Search among crystals of space group P3m1 that contain nitrogen for a given Debye temperature

Which of 11 crystals of space group P3m1 that contain nitrogen has a Debye temperature of 347 K within 20 K? Debye temperature is calculated one candidate at a time with PET-MAD-S 1.6 in UPET 0.3.1. Known mean atomic mass of each candidate:

| candidate | mean atomic mass (u) |
|---|---|
| TaVN2 | 64.98 |
| Ti3Mo3C2N4 | 42.63 |
| Al6SbAs3N2 | 44.70 |
| Sc3AlIn2N6 | 39.63 |
| VW3CN3 | 82.06 |
| Al3P2N | 26.15 |
| YScGaN3 | 40.93 |
| HfTiCN | 63.09 |
| ScAlGaN3 | 30.61 |
| VW2CN2 | 76.44 |
| Al5GaP2N4 | 26.88 |

Previous results for crystals of space group P3m1 that contain nitrogen mostly pair a higher mean atomic mass with a lower Debye temperature, and candidates are chosen accordingly.

1. Candidate 1 is YScGaN3, with a Debye temperature of 557 K.
2. The result is too high, which points to a higher mean atomic mass. The next candidate is therefore TaVN2, with a mean atomic mass of 64.98 u, and it gives 339 K.

This crystal is the one looked for, and the search ends here.